We look for a maximum zone-centre phonon frequency without LO shift of 190 cm⁻¹, within 20 cm⁻¹, among 12 crystals of three elements. Each candidate gets its own PBE calculation in VASP.

Earlier calculations give the volume per atom for each candidate. The values are listed below.

| candidate | volume per atom (Å³) |
|---|---|
| KAuBr2 (P-3m1) | 30.38 |
| Co2RhRu (P4/mmm) | 12.29 |
| YAg2P2 (I4/mmm) | 18.75 |
| GePb2C (P3m1) | 25.95 |
| Y2Si2O7 (C2/m) | 13.32 |
| LiBiSe2 (P4mm) | 25.76 |
| Al3InP4 (P-43m) | 22.09 |
| VCo2Si (Heusler) | 11.40 |
| ZnBeS2 (I-42d) | 17.10 |
| VCrO4 (I4_1md) | 9.92 |
| Mg4ZnS5 (C2/m) | 17.60 |
| SrAuAs (P6_3/mmc) | 25.43 |

Earlier work on crystals of three elements links volume per atom to maximum zone-centre phonon frequency without LO shift. A larger volume per atom mostly comes with a lower maximum zone-centre phonon frequency without LO shift. The choice of candidates follows this.

For the first candidate, VCo2Si, the maximum zone-centre phonon frequency without LO shift is 310 cm⁻¹. Since the result is too high, the next choice is Y2Si2O7, with a larger volume per atom of 13.32 Å³. The calculation gives 1049 cm⁻¹. With Y2Si2O7, the value went the wrong way. The volume per atom alone does not decide the outcome. We go on. Since the result is too high, the next choice is KAuBr2, with a larger volume per atom of 30.38 Å³. The calculation gives 132 cm⁻¹. Below target. We move to a smaller volume per atom and calculate LiBiSe2, at 25.76 Å³. This gives 197 cm⁻¹. Its result lies within the tolerance of the target value, 190 cm⁻¹. This crystal is the one sought.